## Matching a target density among crystals that contain aluminium

The target was a density of 5.428 g/cm³, within 0.200 g/cm³, among 12 crystals that contain aluminium. Each candidate was calculated separately with PBEsol in VASP. The mean atomic mass was already known for every candidate, as listed below.

\begin{tabular}{lr}
\hline
candidate & mean atomic mass (u) \\
\hline
AlGaIn3N5 (R3m) & 51.1 \\
Ca4Li5Al3 (P2/m) & 23.0 \\
LiAlPF (P6\_3mc) & 21.0 \\
Al4NiRhRu2 (Cmmm) & 59.0 \\
AlGaB2N4 (R3m) & 21.8 \\
AlHO2 (Pnma) & 15.0 \\
AlCu2Ir (R3m) & 86.6 \\
AlGa2As3 (Cm) & 65.2 \\
AlIn2Sb2N (Cm) & 85.7 \\
Al5BP3N3 (Cm) & 23.4 \\
Al3CoCu2 (Fmm2) & 44.5 \\
AlGa3Sb4 (Amm2) & 90.4 \\
\hline
\end{tabular}

Among crystals that contain aluminium, a higher mean atomic mass had mostly gone with a higher density in earlier results, and the candidates were chosen accordingly. First, Al4NiRhRu2 was calculated, giving 7.607 g/cm³. The value lay above the target. Al3CoCu2, with a lower mean atomic mass of 44.5 u, was calculated next and gave 5.536 g/cm³. This crystal met the tolerance, and the search stopped after two runs.